Using r2SCAN in the unnamed code, we compute the maximum zone-centre phonon frequency without LO shift of 13 crystals that contain germanium one by one until a candidate reaches 491.42 cm⁻¹ within 30.00 cm⁻¹.

The table below gives the volume per atom of every candidate from earlier calculations.

| candidate | volume per atom (Å³) |
|---|---|
| GeSnO4 (I4_1md) | 10.713 |
| MgGeSbN (P3m1) | 20.706 |
| Si5GeN8 (R-3m) | 8.522 |
| SiGe (zinc blende) | 21.318 |
| CdCu2GeSe4 (I-42m) | 23.091 |
| TiMoGe (P3m1) | 16.535 |
| HfGeO4 (P-42_1m) | 10.905 |
| LuNbSiGeO8 (I-4m2) | 11.258 |
| InAgGeSe4 (I-4) | 26.701 |
| GeC (zinc blende) | 11.914 |
| Cd2Ge2AsP3 (C2) | 23.122 |
| SiGe4 (I-4m2) | 22.207 |
| Si11Ge (R3) | 20.340 |

The choice of candidates follows a trend seen in earlier results for crystals that contain germanium. In these, a larger volume per atom usually comes with a lower maximum zone-centre phonon frequency without LO shift. The search begins with HfGeO4, which yields 827.60 cm⁻¹. To bring the value down, we move to Si11Ge, which has a larger volume per atom (20.340 Å³). Its result is 508.87 cm⁻¹. The value matches the target of 491.42 cm⁻¹ within the tolerance, so this crystal ends the search after two runs.